We are looking for a crystal with a band gap of 4.45 eV, give or take 0.20 eV, among 14 crystals of two elements. Each candidate is calculated in turn with HSE06, using VASP 6.6.1. The geometries used here come from an earlier relaxation with r2SCAN. Below, for each candidate, is its mean atomic mass, which is known beforehand.

| candidate | structure | mean atomic mass (u) |
|---|---|---|
| PtMo3 | Pm-3n | 120.7 |
| SnSe2 | I-42d | 92.2 |
| MgS | P4_2/mnm | 28.2 |
| InNi | CsCl type | 86.8 |
| YSb | NiAs type | 105.3 |
| SrO2 | Cmcm | 39.9 |
| Si5Sn | P2_1/m | 43.2 |
| AuSn | NiAs type | 157.8 |
| GaP | wurtzite | 50.3 |
| NiSi2 | fluorite | 38.3 |
| GaSb | rock salt | 95.7 |
| Rb2O | antifluorite | 62.3 |
| SnO2 | P6_222 | 50.2 |
| VSe | Cmcm | 65.0 |

The choice is steered by earlier results for crystals of two elements, in which mean atomic mass and band gap mostly move in opposite directions, a higher mean atomic mass going with a smaller band gap. A first run on InNi returns a band gap of 0.00 eV. The value falls short, so we pick MgS, with a lower mean atomic mass of 28.2 u. Result: 4.50 eV. This crystal is the one sought, and the search ends.